At which strain along [1-100] under uniaxial stress does Cd7Se2S5 (R3m) attain a volume per atom of 25.67 Å³, to within 0.01 Å³? This was determined from PBEsol calculations performed with VASP 6.6.1. Calculations are available only at the following settings: -1, 0, +1 and +2 %.

The first run, at 0 %, gives 25.75 Å³. It is known that stretching a crystal usually gives it more volume. As the value so far was too high, the search moved to −1 %, where the result was 25.67 Å³. At −1 %, the result of 25.67 Å³ lies within the tolerance, and the search ends after two runs.